The task is to find, among 11 crystals of the Cu3Au type, one with an elastic constant C11 of 63.62 GPa ± 10.00 GPa. Candidates are calculated one by one with PET-OMAD-S in UPET.

For each candidate, the volume per atom is already known from earlier calculations. The values follow.

```
candidate	volume per atom (Å³)
Mg3Hg	20.745
Pd3Pb	16.480
ZrPt3	15.936
VRh3	13.214
YPb3	27.796
NbRh3	14.197
TaRh3	14.193
Mg3P	18.661
ZnPt3	14.519
HgPd3	15.655
Ni3Pb	13.226
```

In crystals of the Cu3Au type, volume per atom and elastic constant C11 mostly move in opposite directions, according to earlier results. So a larger volume per atom points to a lower elastic constant C11. This guides the choice.

The first calculation, for Pd3Pb, gives 196.59 GPa.

Since this exceeds the target, the search moves to a larger volume per atom. Mg3Hg has 20.745 Å³ and gives 63.26 GPa.

This crystal is the one sought. No further candidates need checking.